## Finding a crystal with a chosen maximum zone-centre phonon frequency without LO shift among crystals of space group R-3m

Among 9 crystals of space group R-3m, one with a maximum zone-centre phonon frequency without LO shift of 334.3 cm⁻¹ is wanted. Results within 10.0 cm⁻¹ count as a match. The maximum zone-centre phonon frequency without LO shift comes from PBEsol+D3 calculations in SIESTA 5.4.2, done for one candidate after another.

The next table shows one value per candidate. It is the bulk modulus, taken from earlier calculations.

```
candidate  bulk modulus (GPa)
Ca2AsBr                    40
As2Te2Se                   54
NaAgBr2                    35
SrMgSe2                    56
P2Te2Se                    52
MgGeN2                    191
Ca2AsCl                    39
LiInS2                     58
LiInO2                    103
```

Earlier results for crystals of space group R-3m show a trend. Those with a higher bulk modulus mostly have a higher maximum zone-centre phonon frequency without LO shift. We use this to guide the choice.

1. First, LiInO2 is calculated. The result is 488.5 cm⁻¹.
2. The last result is above the target. So I looked for a lower bulk modulus. As2Te2Se has a bulk modulus of 54 GPa and gives 221.2 cm⁻¹.
3. Following a linear estimate, the target should lie at a bulk modulus of about 75 GPa. No remaining crystal is closer to this than LiInS2, at 58 GPa. Its result is 336.9 cm⁻¹.

This crystal meets the target. No further candidates need to be checked.